### Finding the strain along [0001] under uniaxial stress that gives ZnCdO2 (P3m1) the wanted uniaxial stress

For ZnCdO2 (P3m1), I'm looking for the strain along [0001] under uniaxial stress that gives a uniaxial stress of -1.79 GPa ± 0.20 GPa, using PET-OMat-S+D3(BJ) in UPET. The settings we could run are -2, -1, +1 and +2 %. Nothing in between was computed.

First run at -1 %: -1.31 GPa.

The value so far is too high. Since more stretching needs more tensile stress, the next run goes to -2 %, which gives -2.41 GPa. No setting hits the target. -2 % and -1 % are neighbours and their results bracket -1.79 GPa, yet both fall outside the tolerance. Best of the two is -1 % at -1.31 GPa. Interpolating linearly, the target would be reached near -1.4 %.